At which share of Si replaced by Sn does TiSi3O8 (P3m1) have a density of 2.3 g/cm³, to within 0.1 g/cm³? Calculations with PBEsol in the unnamed plane-wave code are used to answer this. The available settings are 0, 33.3, 66.7 and 100 %, and runs at settings in between are not possible.

A first run at 66.7 % comes out at 2.5 g/cm³.

As the value is above the target and the direction is not yet known, a run at 33.3 % follows. The result is 2.3 g/cm³.

The target is reached at 33.3 %, with 2.3 g/cm³. In total, two runs were needed.